# Reaching a target change in volume per atom in RbHgBr3 (cubic perovskite) by adjusting the pressure

Using r2SCAN in VASP, we look for the pressure that brings the change in volume per atom of RbHgBr3 (cubic perovskite) to −5.96 %, with a tolerance of 0.40 %. The available settings are limited to 1, 2, 3 and 4 GPa.

Starting at 1 GPa, the result is −3.23 %. The value from the first run, made at one end of the range of settings, is too high. The remaining candidates all lie on one side of it. Taking 3 GPa next, we get −8.21 %.

A linear estimate from the last two runs points to about 2.1 GPa. The nearest setting we can use is 2 GPa, and it gives −5.90 %. This lies within the tolerance around the target of −5.96 %, and the search stops after three runs.

All the runs from this section are collected in the following table, in the order in which they were done.

| pressure (GPa) | change in volume (%) |
|---|---|
| 1 | −3.23 |
| 3 | −8.21 |
| 2 | −5.90 |